We look for the strain along [001] under uniaxial stress that brings the volume per atom of Nb2O5 (C2/m) to 14.073 Å³, within 0.010 Å³, using LDA calculations in VASP. The accessible settings are limited to -1.2, 0, +1.2 and +2.4 %.

Starting at 0 %, the result is 13.969 Å³.

So far the value is too low, and stretching a crystal usually gives it more volume. Hence the next run uses +1.2 %. Result: 14.068 Å³. That is within the tolerance. The search stops here, after two runs.